## Determination of the biaxial strain in the (0001) plane that yields a prescribed mean nearest-neighbour distance in Al6GaSb2As5 (R3m)

Calculations with PET-OMat-S in UPET 0.3.1 are used to find the biaxial strain in the (0001) plane for which Al6GaSb2As5 (R3m) attains a mean nearest-neighbour distance of 2.5131 Å, to within 0.0008 Å. The settings considered here are restricted to -1.6, -0.8, 0, +0.8 and +1.6 %.

At 0 %, a value of 2.5095 Å is obtained.

It is known that stretching a crystal usually moves its atoms apart. With the current value too low, the calculation was therefore repeated at +0.8 %, which yielded 2.5135 Å. The result is therefore sufficiently close to the target of 2.5131 Å, and no further runs were needed.